Which of 12 crystals that contain osmium has a maximum zone-centre phonon frequency without LO shift of 251 cm⁻¹, within 20 cm⁻¹? The maximum zone-centre phonon frequency without LO shift is calculated for one candidate at a time, with PBEsol in the unnamed code. Each candidate's mean atomic mass is known in advance:

| candidate | mean atomic mass (u) |
|---|---|
| ZrOs (CsCl type) | 140.7 |
| OsMo3 (Pm-3n) | 119.5 |
| MnCoOsSi (F-43m) | 83.0 |
| Ru3OsAs8 (C2/m) | 91.1 |
| OsAs2 (Pnnm) | 113.4 |
| Ba2GaOsO6 (Fm-3m) | 63.1 |
| OsO2 (rutile) | 74.1 |
| OsB2 (P6_3/mmc) | 70.6 |
| OsP2 (Pnnm) | 84.1 |
| Ga3Os (P4_2/mnm) | 99.8 |
| Cs2OsBr6 (Fm-3m) | 103.9 |
| Rb2OsBr6 (Fm-3m) | 93.4 |

Among crystals that contain osmium, a higher mean atomic mass mostly goes with a lower maximum zone-centre phonon frequency without LO shift. This is known from earlier results. The search uses it to pick candidates.

Candidate 1 is Ba2GaOsO6. The calculated maximum zone-centre phonon frequency without LO shift is 765 cm⁻¹. The value is too high, so the search moves to a higher mean atomic mass. OsMo3 has 119.5 u, and its result is 289 cm⁻¹. Too high. So the next pick has a higher mean atomic mass. ZrOs, with 140.7 u, gives 187 cm⁻¹. End of search. The mean atomic mass of the wanted crystal should be between 119.5 u and 140.7 u. That estimate rests on the results and on the search rule. No untried candidate falls in this range. The closest result came from OsMo3: 289 cm⁻¹. Total: three runs.